Using mBJ in VASP 6.6.1, we will calculate the effective electron mass of 12 crystals of 5 elements one by one until we find one at 0.452 mₑ, allowing a deviation of 0.020 mₑ. One detail to keep in mind is that the crystal structures were relaxed with PBE before these calculations were made. Here is the band gap of every candidate, taken from earlier calculations:

| candidate | band gap (eV) |
|---|---|
| RbZn2BO3F2 (R32) | 6.4 |
| Zn2Cd2GeSnO8 (Pmm2) | 2.2 |
| Al4GaIn3As2P6 (Cm) | 1.8 |
| BaSrZrTiO6 (Pmmm) | 3.2 |
| RbBe2BO3F2 (R32) | 9.8 |
| Mg2ZnHgTe3Se (Aem2) | 1.7 |
| ZrSi2GeSn2N8 (Pm) | 2.2 |
| HfSi3GeSnN8 (Pm) | 3.0 |
| BaCNClO (P2_1/m) | 6.9 |
| Mg4Hf2SiSnN8 (P1) | 3.5 |
| ZnAgP2HO7 (P-1) | 4.4 |
| HfSi2Ge2Sn3O16 (Pmm2) | 3.1 |

What do earlier results for crystals of 5 elements tell us? Mostly, a larger band gap goes together with a larger effective electron mass, and we will let this guide the choice.

We begin with ZnAgP2HO7. Its calculated effective electron mass is 0.542 mₑ.

That is too high, so next is a crystal with a smaller band gap: Mg4Hf2SiSnN8, at 3.5 eV. It gives 0.459 mₑ.

That value is close enough to the target of 0.452 mₑ, and this crystal is the one the search was after. It took two runs.